Which of 12 crystals of three elements has an elastic constant C44 of 71 GPa, within 2 GPa? We calculate the elastic constant C44 one candidate at a time with CHGNet 0.3.0 in the chgnet package.

The table below lists the volume per atom for each candidate, taken from earlier calculations.

```
candidate                  volume per atom (Å³)
Ga2MoO6 (P4_2/mnm)                         10.8
BaMoO3 (cubic perovskite)                  14.3
Ba2HfO4 (I4/mmm)                           17.2
LiTiO2 (P4/mmm)                             8.8
LiInTe2 (I-42d)                            33.8
MgZn2O3 (P3m1)                             12.4
TaVO4 (I-4m2)                              12.7
CrSO6 (P4/mmm)                             11.3
KSbO3 (R-3)                                16.1
MoTeO6 (P4/mmm)                            14.2
TaSbO5 (I4mm)                              19.0
MoTeS (F-43m)                              22.4
```

Earlier results for crystals of three elements show that those with a larger volume per atom mostly have a lower elastic constant C44, which helps choose where to look next. Our first calculation is for MgZn2O3 and gives 24 GPa. Too low a value calls for a smaller volume per atom. The candidate LiTiO2, with 8.8 Å³, is calculated next and gives 70 GPa. This crystal meets the requirement, which finishes the search after two runs.